To find the strain along [001] under uniaxial stress at which the transverse strain of PdSeS (P2_1/c) comes to -0.140 %, give or take 0.020 %, I did a series of rVV10 runs in VASP 6.6.1. I have -1, -0.5, +0.5 and +1 % to choose from when setting up runs, and nothing in between.

First run: -0.5 %, result 0.092 %. The result so far is too high. Since a crystal that is stretched in one direction usually shrinks across it, I moved to +1 %, which gives -0.188 %. Since -0.5 % and +1 % bracket the target, the next run is at +0.5 %, between them, giving -0.100 %. I stopped here without a setting that works. The neighbours +0.5 % and +1 % give results on either side of -0.140 %, and neither falls within the tolerance. +0.5 % comes closest with -0.100 %. Interpolating linearly between them gives about +0.73 %.